Searching crystals of four elements for a chosen mean nearest-neighbour distance

Using SevenNet-l3i5 in SevenNet 0.13.0, we will calculate the mean nearest-neighbour distance of 11 crystals of four elements one by one until we find one at 1.9593 Å, allowing a deviation of 0.0300 Å.

The mean atomic mass of each candidate is already known, as listed in the table below.

| candidate | mean atomic mass (u) |
|---|---|
| MgSc2NbO6 (R32) | 30.31 |
| VCr4CuS8 (F-43m) | 41.35 |
| Ba2ScTiO6 (Fm-3m) | 46.35 |
| CoNi3Cu2Sn6 (P-3m1) | 89.53 |
| Zn2CdHg3O6 (P3m1) | 78.41 |
| Sr3HfSnO7 (I4mm) | 56.00 |
| AlGaI6O18 (P3) | 44.08 |
| Fe6Ni3IrRu2 (Cmmm) | 75.46 |
| Ba2Sc2As2C (P-6m2) | 75.20 |
| Cd3HgSeS3 (Pm) | 89.12 |
| Sc2Al2InN5 (Immm) | 32.87 |

Among crystals of four elements, those with a higher mean atomic mass have mostly shown a larger mean nearest-neighbour distance in earlier results. That rule guides the choice here. We begin with CoNi3Cu2Sn6. Its calculated mean nearest-neighbour distance is 2.5613 Å. The value lies above the target. A crystal with a lower mean atomic mass is therefore next: VCr4CuS8, whose mean atomic mass is 41.35 u. It gives 2.3169 Å. That is too high, so next is a crystal with a lower mean atomic mass: MgSc2NbO6, at 30.31 u. It gives 1.9636 Å. That value is close enough to the target of 1.9593 Å, and this crystal is the one the search was after. It took three runs.